Locating the biaxial strain in its plane at which Sb2SeSI2 (single layer) reaches a target film height

The aim is to find the biaxial strain in its plane that brings the film height of Sb2SeSI2 (single layer) to 11.53 Å, within 0.03 Å. We answer this with PBE+D3(BJ) in ABINIT. The available settings are limited to -3, -1.5, 0, +1.5 and +3 %.

The first run, at 0 %, gives 11.27 Å. The result lies below the target, so we probe +3 % to see which way the value moves. This run gives 10.97 Å. A straight line through the last two runs reaches the target at about −2.6 %. The nearest available setting is −3 %, which gives 11.53 Å. This satisfies the tolerance, and the search concludes.